Using GPAW 26.7.0 with PBEsol, I looked for the biaxial strain in the (001) plane at which the volume per atom of Cr3GaB4 (Pmmm) came to 8.87 Å³, allowing a deviation of 0.02 Å³. Runs were possible at 0, +1.2, +2.4 and +3.6 % and at no other settings.

The starting point was 0 %, and the run there gave 8.59 Å³.

Since stretching a crystal usually gives it more volume and the current value was too low, the next run went to +2.4 %. That run gave 8.87 Å³. The result was within the tolerance, which ended the search after two runs.